Screening crystals with the rock-salt structure that contain silicon by lattice parameter a

There are 13 crystals with the rock-salt structure that contain silicon to choose from, and the goal is a lattice parameter a of 5.121 Å within 0.060 Å. Candidates are calculated in turn with PBE in VASP. For each candidate the mean atomic mass is already available, as listed here.

```json
[
  {"candidate": "TiSi", "mean atomic mass (u)": 37.98},
  {"candidate": "CoSi", "mean atomic mass (u)": 43.51},
  {"candidate": "MnSi", "mean atomic mass (u)": 41.51},
  {"candidate": "SiN", "mean atomic mass (u)": 21.05},
  {"candidate": "SiPb", "mean atomic mass (u)": 117.64},
  {"candidate": "ScSi", "mean atomic mass (u)": 36.52},
  {"candidate": "WSi", "mean atomic mass (u)": 105.96},
  {"candidate": "FeSi", "mean atomic mass (u)": 41.97},
  {"candidate": "NbSi", "mean atomic mass (u)": 60.50},
  {"candidate": "SiF", "mean atomic mass (u)": 23.54},
  {"candidate": "SiC", "mean atomic mass (u)": 20.05},
  {"candidate": "NiSi", "mean atomic mass (u)": 43.39},
  {"candidate": "SiBi", "mean atomic mass (u)": 118.53}
]
```

The choice follows a trend seen in earlier results for crystals with the rock-salt structure that contain silicon: those with a higher mean atomic mass mostly have a larger lattice parameter a as well.

1. Starting with CoSi, the calculated lattice parameter a is 4.663 Å.
2. To bring the value up, the next candidate has a higher mean atomic mass: NbSi (60.50 u). The result is 5.149 Å.

That is within the tolerance, so this crystal is the one being looked for.